# Crystals of space group P-3m1 with a specified volume per atom

The task is to find, among 12 crystals of space group P-3m1, one with a volume per atom within 0.9 Å³ of 11.9 Å³. Each candidate requires a separate PBE calculation in VASP.

The following table gives the known mean atomic mass of all candidates.

```
candidate  mean atomic mass (u)
InP2N3                     36.5
Sb3Se2                    104.6
Sn3I2                     122.0
Ta3Bi2I3                  167.7
Mg5Te2                     53.8
Be2WN3                     40.6
GaP                        50.3
BiS7                       54.2
Be3H2                       5.8
KHf3O2                    101.1
MnH4                       11.8
Zr2HfSi2                   83.4
```

Earlier results for crystals of space group P-3m1 show that those with a higher mean atomic mass mostly have a larger volume per atom. This guides the choice of the next candidate.

1. Run 1: Sn3I2, 45.5 Å³.
2. The result exceeds the target. The next candidate has a lower mean atomic mass: Be3H2 (5.8 u), giving 6.8 Å³.
3. From a straight line through the two latest results, the mean atomic mass sought is about 21.1 u, so MnH4, whose mean atomic mass of 11.8 u is nearest among those remaining, is calculated next. It gives 8.0 Å³.
4. Since the value lies below the target, InP2N3 is chosen for its higher mean atomic mass of 36.5 u. It yields 11.5 Å³.

The tolerance is met, and this crystal is the one looked for. The search took four runs.